Using FLEUR MaX-R8.1 with PBE, we locate the share of Se replaced by S at which WMoSe4 (single layer) reaches a band gap of 1.47 eV to within 0.01 eV. The available settings are limited to 0, 25, 50, 75 and 100 %.

We start at 25 % and obtain 1.56 eV. The result lies above the target, so we probe 50 % to see which way the value moves. This run gives 1.58 eV.

Reversing direction, we calculate at 0 % and find 1.47 eV. This satisfies the tolerance, and the search concludes.